This section traces a search for the pressure at which the band gap of Si11Ge3 (Imm2) equals 0.46 eV, within 0.01 eV, based on PBE calculations performed in CP2K 2026.2. No settings other than 0, 1.5, 3 and 6 GPa were considered in the runs.

We begin at 1.5 GPa, where the calculation yields 0.49 eV. The value is too high, but with only one point the direction is unclear. A run at 0 GPa gives 0.52 eV. From a linear estimate based on the last two runs, the target should lie near 3.0 GPa. A run at the nearest available setting, 3 GPa, gives 0.46 eV. With the result now inside the tolerance, the search ends. It required three runs in all.